Search over biaxial strain in the (001) plane for a set strain normal to the plane in Hf3Ta2NbC6 (C2/m)

Target: a strain normal to the plane of 1.6 % for Hf3Ta2NbC6 (C2/m), within 0.2 %. The setting varied is biaxial strain in the (001) plane, and each run uses PET-MAD-S 1.6 in UPET. Runs can be performed only at -2, -1, +1 and +2 %.

At +1 %, the first result is −0.8 %.
Current value: too low. As a crystal that is stretched in a plane usually gets thinner across it, the search turns to −1 %, which returns 0.8 %.
Drawing a straight line through the last two results gives about −2.0 %, so the next run is at −2 %, the nearest setting. It gives 1.6 %.
That meets the target of 1.6 % within the tolerance, and the search stops after three runs.